Crystals of four elements screened for a given effective electron mass

The aim was to find which of 13 crystals of four elements had an effective electron mass of 0.590 mₑ, within 0.040 mₑ. The effective electron mass was calculated for one candidate at a time with mBJ in VASP 6.6.1. These calculations used structures relaxed previously with PBEsol.

The candidates, with their minimum direct gap from earlier calculations, were as follows.

```json
[
  {"candidate": "ZnPbSeS (P3m1)", "minimum direct gap (eV)": 2.244},
  {"candidate": "AlGa2InO6 (R3)", "minimum direct gap (eV)": 4.736},
  {"candidate": "In4SbAs2P (P-42m)", "minimum direct gap (eV)": 0.464},
  {"candidate": "Mg3Zn3W2N8 (Pm)", "minimum direct gap (eV)": 3.912},
  {"candidate": "GePbSeS (R3m)", "minimum direct gap (eV)": 0.537},
  {"candidate": "Ba2Na2H3F3 (P-4m2)", "minimum direct gap (eV)": 5.219},
  {"candidate": "MgZnAl4O8 (F-43m)", "minimum direct gap (eV)": 6.214},
  {"candidate": "Li2BiSbO6 (R3)", "minimum direct gap (eV)": 3.054},
  {"candidate": "TaAlGe2O6 (Fm-3m)", "minimum direct gap (eV)": 2.894},
  {"candidate": "In2Cu2SeS3 (C2)", "minimum direct gap (eV)": 0.641},
  {"candidate": "Zn3TeSeS (P3m1)", "minimum direct gap (eV)": 1.687},
  {"candidate": "Lu2ScAlO6 (P4/mmm)", "minimum direct gap (eV)": 4.487},
  {"candidate": "Sc2GaInO6 (Cm)", "minimum direct gap (eV)": 5.400}
]
```

Earlier results for crystals of four elements showed that those with a larger minimum direct gap mostly had a larger effective electron mass. This guided the choice of candidates.

GePbSeS came first and gave an effective electron mass of 0.180 mₑ.

Since the value fell short of the target, ZnPbSeS, with its larger minimum direct gap of 2.244 eV, was taken next, giving 0.550 mₑ.

This one fell within the tolerance and was taken as the result of the search for 0.590 mₑ.